**Screening crystals that contain zirconium for a set bulk modulus**

Using PET-OMat-S in UPET, we calculate the bulk modulus of 9 crystals that contain zirconium, one at a time, until we find one at 115.9 GPa within 5.0 GPa. Here are the values of formation energy for the candidates, known from earlier calculations.

| candidate | structure | formation energy (eV/atom) |
|---|---|---|
| Zr2Nb3C2N3 | R3m | −1.121 |
| ZrVZn | Imma | −0.101 |
| Zr2Hf2NbVN6 | P3m1 | −1.529 |
| ZrHfCrN3 | I4mm | −1.342 |
| ZrTi2CN2 | I4mm | −1.482 |
| ZrNiGe | half-Heusler | −0.770 |
| ZrHfN2 | P2/m | −1.821 |
| ZrHfAl3C4 | P-6m2 | −0.534 |
| ZrWTe8 | P422 | −0.278 |

For crystals that contain zirconium, earlier results point to an opposite trend: a higher formation energy mostly means a lower bulk modulus. That trend guides our choice.

We begin with ZrHfN2, which gives 244.0 GPa. The result is above the target. We therefore move to a higher formation energy and try ZrNiGe (−0.770 eV/atom), which gives 139.0 GPa. Joining the last two results with a straight line points to a formation energy of about −0.539 eV/atom. Among the remaining crystals, ZrHfAl3C4 is closest with −0.534 eV/atom. It yields 188.6 GPa. The result for ZrHfAl3C4 moved away from the target, against the rule of thumb, so formation energy is not all that matters. The search goes on. We are too high, which points to a crystal with a higher formation energy. With −0.101 eV/atom, ZrVZn fits, and it gives 115.2 GPa. With that, this crystal meets the target of 115.9 GPa, and no further candidates need checking.